**The thickness of a film with (10-10) faces at which MgTe (wurtzite) attains a chosen band gap**

The aim here is to find the thickness of a film with (10-10) faces at which MgTe (wurtzite) has a band gap of 2.179 eV to within 0.020 eV. We address this with LDA in CP2K 2026.2. All structures were taken from an earlier relaxation with PBE. Runs are available at 4, 8, 12 and 16 Å and at no other settings.

Our first calculation was done at 4 Å. It yields 2.732 eV. Because the first run was already at a limit of the range and came out too high, the remaining choices all fall on one side. 8 Å was next in line and produced 2.321 eV. We are closer now but not there yet, so we went on to 16 Å and found 2.176 eV. This is within the tolerance of the target value, so the search ends here after three runs.